Our question concerns WSe2 (P6_3/mmc): for which biaxial strain in the (0001) plane is its maximum zone-centre phonon frequency without LO shift equal to 315.1 cm⁻¹, within a tolerance of 0.5 cm⁻¹? We answer it by calculation, using VASP with PBE+D3(BJ). Only the settings -4.5, -3, -1.5 and 0 % are available for the calculations.

Our starting point is 0 %, which gives 305.5 cm⁻¹. With the first run at an end of the range and its result too low, the remaining candidates lie on one side. -1.5 % is run next and gives 309.2 cm⁻¹.

A straight line through the last two results reaches the target at about -3.9 %. The nearest available setting is -4.5 %, which gives 314.9 cm⁻¹. Since this value is close enough to the target of 315.1 cm⁻¹, the search is complete. It took three runs.